This entry determines the strain along [1-100] under uniaxial stress at which the volume per atom of Si4GeSn (P3m1) reaches 23.29 Å³, within 0.02 Å³, using MACE-MPA-0 calculations in MACE. Calculations are available only at the following settings: -1.5, -0.75, 0, +0.75 and +1.5 %.

A first calculation at 0 % returns 23.23 Å³. The value so far is too low. Since stretching a crystal usually gives it more volume, the next setting is +1.5 %, on the side this points to. It gives 23.38 Å³. The last two runs, joined by a straight line, point to roughly +0.60 %. +0.75 % is the closest setting available and yields 23.30 Å³. Here the result is close enough to 23.29 Å³ to fall within the tolerance, which ends the search.